## Tuning the volume per atom of HfO2 (P4_2/nmc) through the biaxial strain in the (110) plane

To find the biaxial strain in the (110) plane that gives HfO2 (P4_2/nmc) a volume per atom of 11.23 Å³ (within 0.04 Å³), I ran GPAW with revPBE at several settings. We can only run it at -1.5, 0, +1.5 and +3 %.

The starting point was 0 %, which gave 11.54 Å³. So far the value is too high. Since stretching a crystal usually gives it more volume, the next setting should be -1.5 %. It gives 11.25 Å³. This lies within the tolerance of the target. The search took two runs.